### Target work function for ZrTiSi2 (Pmn2_1): search over thickness of a film with (100) faces

For ZrTiSi2 (Pmn2_1), the thickness of a film with (100) faces giving a work function of 3.97 eV within 0.02 eV is located by calculations with LDA in CP2K. All structures were relaxed with PBEsol before these calculations. Calculations are available only at the following settings: 3.7, 5.5, 7.4 and 9.2 Å.

Run 1 is made at 3.7 Å and gives 4.27 eV. The first run used the extreme setting at one end of the available range, and its value was already too high. Only settings on one side of it could therefore bring the value down, and the next run used 5.5 Å, which gave 4.13 eV. The result approached the target without reaching it. The next run, at 7.4 Å, continues in that direction and gives 3.98 eV. The deviation from the target is within the tolerance. The search therefore ends.

For reference, the runs are tabulated below in the order in which they were made.

<table>
<tr><th>thickness (Å)</th><th>work function (eV)</th></tr>
<tr><td>3.7</td><td>4.27</td></tr>
<tr><td>5.5</td><td>4.13</td></tr>
<tr><td>7.4</td><td>3.98</td></tr>
</table>